Finding the biaxial strain in the (0001) plane at which WSeS (P-6m2) reaches a target mean nearest-neighbour distance

At which biaxial strain in the (0001) plane does the mean nearest-neighbour distance of WSeS (P-6m2) come to 2.4929 Å, within 0.0020 Å? This is determined with PBE+D3(BJ) in GPAW 26.7.0. Runs exist for 0, +1.5, +3 and +4.5 % and for no other setting.

The first run, at 0 %, gives 2.4616 Å.
Because stretching a crystal usually moves its atoms apart, a value that is too low calls for +3 %. This gives 2.4817 Å.
A linear estimate from the last two runs puts the target at about +4.7 %. The nearest setting available is +4.5 %, which gives 2.4930 Å.
The result matches the target of 2.4929 Å within tolerance, and no further runs are needed.

Below, each run is listed in the order in which it was carried out.

```json
[
  {"strain (%)": 0, "mean nearest-neighbour distance (Å)": 2.4616},
  {"strain (%)": 3, "mean nearest-neighbour distance (Å)": 2.4817},
  {"strain (%)": 4.5, "mean nearest-neighbour distance (Å)": 2.4930}
]
```